The question is which of 10 films with (110) faces that contain oxygen reaches a band gap of 3.2 eV, to within 0.1 eV. Each candidate is calculated separately with PBE, using the unnamed plane-wave code.

The following table gives the mean nearest-neighbour distance of the candidates, taken from earlier calculations.

| candidate | crystal structure | film | mean nearest-neighbour distance (Å) |
|---|---|---|---|
| SiO2(110) | rutile | 12.0 Å | 1.74 |
| SrEuO2(110) | P4/mmm | 7.7 Å | 2.50 |
| Ga2Ag2S3O(110) | – | 8 Å, O at the surface | 2.17 |
| HfVO4(110) | I4_1md | 4.7 Å | 1.84 |
| MgO(110) | rock salt | 14.9 Å | 2.08 |
| ZnCdO2(110) | P4/mmm | 11.5 Å | 2.21 |
| Hf3V3S4O8(110) | – | 7 Å, S at the surface | 2.00 |
| TiTaO4(110) | I4_1md | 4.8 Å | 1.90 |
| HfSnO4(110) | I4_1/amd | 9.6 Å | 2.00 |
| IrO2(110) | rutile | 6.4 Å | 1.97 |

Among films with (110) faces that contain oxygen, a larger mean nearest-neighbour distance mostly goes with a smaller band gap, as earlier results show. We use this to choose among the candidates. We start with IrO2(110), which gives 0.0 eV. To raise the result, we choose a smaller mean nearest-neighbour distance. The candidate SiO2(110) (1.74 Å) gives 3.9 eV. Linear estimate from the last two results: mean nearest-neighbour distance about 1.78 Å. The nearest remaining candidate, HfVO4(110) at 1.84 Å, gives 0.2 eV. No crystal was found. To see why the search stops, compare two facts. First, the results so far and the search rule require a mean nearest-neighbour distance between 1.74 Å and 1.84 Å. Second, none of the candidates not yet tried lies in that range. The result nearest to the range was 3.9 eV, for SiO2(110).